Which of the films that contain lead has the ionisation energy we need

We are looking among 8 films that contain lead for one with an ionisation energy of 4.767 eV, to within 0.008 eV. Each candidate is calculated separately with LDA in PySCF 2.15.1. The atomic positions and cell shapes used here were obtained earlier with PBE.

The following table collects the band gap of the candidates from earlier calculations.

```
candidate,crystal structure,film,band gap (eV)
Pb3Te2Se(10-10),P-3m1,11.8 Å,0.4
CsPbBr3(100),I4/mcm,8.3 Å,2.5
Pb2TeS(11-20),R-3m,8.9 Å,1.1
PbTe(001),rock salt,19.7 Å,1.0
GeSn2Pb(11-20),P3m1,4.6 Å,0.3
Pb4SeS3(10-10),R-3m,6.2 Å,0.4
SnPbSeS(11-20),R3m,8.5 Å,0.9
SnPb2Se2S(11-20),P3m1,4.3 Å,1.3
```

To pick candidates we lean on earlier results for films that contain lead: those with a larger band gap mostly have a higher ionisation energy.

1. We start with SnPbSeS(11-20), which gives 4.874 eV.
2. Too high. The next candidate is Pb3Te2Se(10-10), with a smaller band gap of 0.4 eV, and it gives 4.828 eV.
3. The result is above the target. We move to a smaller band gap and pick GeSn2Pb(11-20) (0.3 eV), which gives 4.762 eV.

The result lies within the tolerance, so this crystal is the one we wanted.